# Pressure and the change in volume per atom of Li2TaNbO6 (R3)

Target: a change in volume per atom of -10.226 % for Li2TaNbO6 (R3), within 0.400 %. Variable: pressure. Method: PBEsol in VASP. The calculations can be done at 3, 6, 9 and 12 GPa and at no other setting.

At 9 GPa, the first run gives -8.377 %. A second run is needed to find the direction, since the value is too high. At 12 GPa it gives -10.414 %. That meets the tolerance, and the search stops after two runs. The runs, interpolated, place exactly -10.226 % near 11.72 GPa.